### Tuning the density of TiVO3 (R-3) by biaxial strain in the (11-20) plane

The target was a density of 4.68 g/cm³ for TiVO3 (R-3), with a tolerance of 0.01 g/cm³, and the setting to find was the biaxial strain in the (11-20) plane. All runs used PBE in Quantum ESPRESSO 7.5. Only the settings -1, 0, +1 and +2 % were available for runs, so I could not check anything in between.

My first run was at 0 %. It gave 4.71 g/cm³.
Since stretching a crystal usually lowers its density and the current value was too high, the next run went to +1 %. That run gave 4.66 g/cm³.
In the end there was no suitable setting. The target of 4.68 g/cm³ fell between the results of 0 % and +1 %, adjacent settings whose values both lay outside the tolerance. The nearer one was +1 %, with 4.66 g/cm³, and a linear estimate placed the target near +0.6 %.